Among 14 crystals that contain indium, one with a Young's modulus of 86.2 GPa (tolerance 8.0 GPa) is sought. Each candidate is calculated separately, SevenNet-0 in SevenNet 0.13.0.

The candidates and their formation energies, as found in earlier calculations, are as follows.

\begin{tabular}{lr}
\hline
candidate & formation energy (eV/atom) \\
\hline
ScInO3 (R-3c) & -2.459 \\
In2Pd3Bi2 (C2/m) & -0.392 \\
ZnInNiAs (P3m1) & -0.166 \\
InCu2BTe4 (I-4) & -0.074 \\
Al2Ga3InN6 (P3m1) & -0.680 \\
In4Bi3As (P-43m) & -0.024 \\
Ti2InN3 (P-3m1) & -0.987 \\
ScInN2 (P-4m2) & -0.829 \\
InCu4Ag (F-43m) & -0.001 \\
AlGaInP3 (Cm) & -0.428 \\
In8Cu2AgAu (P422) & -0.044 \\
Ba2NbInO6 (P4/mmm) & -2.542 \\
In3SbAs2 (Cm) & -0.184 \\
Ga2In3P5 (R3m) & -0.269 \\
\hline
\end{tabular}

Earlier results for crystals that contain indium show that those with a higher formation energy mostly have a lower Young's modulus. This guides the choice of the next candidate. First candidate: InCu4Ag, Young's modulus 76.4 GPa. Below target. Next is ZnInNiAs, with a lower formation energy of -0.166 eV/atom: 37.5 GPa. The rule of thumb fails for ZnInNiAs: its result moved away from the target. So formation energy is not the only factor. The search goes on. To bring the value up, Al2Ga3InN6 is chosen for its lower formation energy (-0.680 eV/atom). Result: 217.9 GPa. A linear estimate puts the target at a formation energy of about -0.305 eV/atom. Ga2In3P5 comes nearest with -0.269 eV/atom and yields 69.5 GPa. Drawing a straight line through the last two results gives about -0.315 eV/atom for the formation energy. Of those left, In2Pd3Bi2 (-0.392 eV/atom) is nearest: 41.9 GPa. In2Pd3Bi2 went the wrong way despite its formation energy, so the formation energy alone does not decide. Continuing. To bring the value up, AlGaInP3 is chosen for its lower formation energy (-0.428 eV/atom). Result: 82.2 GPa. This crystal is the one that was looked for, and the search ends.